# Density of SiGe (wurtzite) as a function of strain along [11-20] under uniaxial stress

The question addressed here is which strain along [11-20] under uniaxial stress gives SiGe (wurtzite) a density of 4.003 g/cm³, with a tolerance of 0.006 g/cm³. The answer is obtained from LDA calculations in CP2K. Runs can be carried out at -2.4, -1.2, 0, +1.2 and +2.4 % only.

Starting at +1.2 %, the value obtained is 4.034 g/cm³. The present value is too high. As stretching a crystal usually lowers its density, the appropriate next setting is +2.4 %. The calculation at this setting gives 4.004 g/cm³. This value agrees with the target of 4.003 g/cm³ within the tolerance, so no further run is required.